For GaIn3Te3Se (Immm), a volume per atom of 28.02 Å³ is targeted, with a tolerance of 0.20 Å³. The share of In replaced by Al is varied, and each setting is calculated with SevenNet-l3i5 in SevenNet. The search is restricted to 0, 33.3, 66.7 and 100 %, since runs are possible at these settings alone.

The search begins at 0 %, which gives 28.85 Å³. The first run was made at an extreme setting. Its result was too high. This left only the settings on one side as candidates. The next choice was 33.3 %, which gave 27.88 Å³. With this result, the target of 28.02 Å³ is met within the tolerance. The search is complete. An interpolation between the runs places the exact value of 28.02 Å³ at about 28.5 %.